### Finding a chosen band gap among crystals that contain nitrogen

This entry searches 12 crystals that contain nitrogen for one with a band gap of 0.636 eV, within 0.060 eV. Each candidate is calculated in turn with vdW-DF-cx in VASP. Before these calculations, all structures had been relaxed with PBE.

To guide the choice, the mean atomic mass is known for all candidates:

```
candidate          mean atomic mass (u)
Hf2MoN3 (Immm)                     82.5
Sc3AlN4 (C2/m)                     27.2
Al2GaAsN2 (P2_1)                   37.8
Ga3AlN4 (C2/m)                     36.5
Ta2CN (Imm2)                       97.0
ScAlIn2N4 (I-42m)                  44.7
AlGaIn2N4 (I-42m)                  47.8
Ta3Nb2VN6 (P-6)                    72.0
NbNO (P2_1/c)                      41.0
Al2GaSbN2 (P2_1)                   45.6
ZrHfN2 (C2/m)                      74.4
ZrHf6TiN8 (Cm)                     82.6
```

For crystals that contain nitrogen, earlier results point to a simple pattern: the mean atomic mass and the band gap tend to move in opposite directions. A higher mean atomic mass mostly means a smaller band gap, and the choice follows from that. The first crystal calculated is Ta2CN. Its band gap is 0.000 eV. Since the result is below the target, a crystal with a lower mean atomic mass comes next. ZrHfN2, at 74.4 u, gives 0.000 eV. To bring the value up, a crystal with a lower mean atomic mass is needed. AlGaIn2N4, with a mean atomic mass of 47.8 u, gives 0.655 eV. That is close enough to 0.636 eV, which makes this the crystal the search was after.